### The pressure that gives RbPb2I5 (I4/mcm) a chosen lattice parameter a

For RbPb2I5 (I4/mcm), the aim is to locate the pressure at which the lattice parameter a equals 8.8905 Å within 0.0200 Å. The runs below were done with PBEsol+D3 in SIESTA 5.4.2. For this question the available runs cover 0, 2, 4 and 6 GPa only.

Starting at 2 GPa, the calculation gives 8.7027 Å.

So far the result is too low. It is known that pressure usually shortens the lattice parameters, so 0 GPa is the natural next step, and it gives 8.8976 Å.

This meets the target of 8.8905 Å within the tolerance, and the search is complete.

An interpolation between the runs places the exact value of 8.8905 Å at roughly 0.07 GPa.